We search 11 crystals that contain tin for one with a longitudinal speed of sound of 3.24 km/s, within 0.10 km/s. One candidate at a time is calculated with PET-OMat-S in UPET.

Each candidate's mean nearest-neighbour distance is known from earlier calculations. The values are:

```
candidate            mean nearest-neighbour distance (Å)
Cu2AgAuSn2 (I4mm)                                  2.724
Ni3CuAu2Sn6 (P-3m1)                                2.614
Ag2WSnO6 (R-3)                                     2.057
SnPb3TeSe2S (Pmmm)                                 3.054
CsRb3Au7Sn2 (R3m)                                  2.982
In3Ni3Sn2 (Pm)                                     2.642
V4GeSn3 (P2/m)                                     2.586
Mg2SnS3 (P-3m1)                                    2.686
Si5Ge2Sn (Amm2)                                    2.423
IrSn (P6/mmm)                                      2.763
Ge7Sn3 (R3m)                                       2.576
```

Earlier results for crystals that contain tin show that those with a larger mean nearest-neighbour distance mostly have a lower longitudinal speed of sound. This rule guides the choice of the next candidate. First, Ge7Sn3 is calculated. The result is a longitudinal speed of sound of 3.99 km/s. To lower the result, we choose a larger mean nearest-neighbour distance. The candidate IrSn (2.763 Å) gives 4.35 km/s. IrSn gives a result further from the target, although the rule of thumb suggested otherwise. Other factors besides the mean nearest-neighbour distance play a role. The search continues. To lower the result, we choose a larger mean nearest-neighbour distance. The candidate SnPb3TeSe2S (3.054 Å) gives 3.21 km/s. No further crystals need to be checked, because this result is within the tolerance. This crystal is the one that was looked for.